At which strain along [100] under uniaxial stress does the density of Mn2AlB2 (Cmmm) reach 5.670 g/cm³, within 0.004 g/cm³? Calculations with CHGNet 0.3.0 in the chgnet package answer this. Values are available at -2.4, -1.2, 0, +1.2 and +2.4 %. Other settings have no entries.

First run: at +2.4 %, 5.650 g/cm³.

The current value is too low. The next setting is +1.2 %, because stretching a crystal usually lowers its density. The result is 5.667 g/cm³. That is within the tolerance. In total the search took two runs.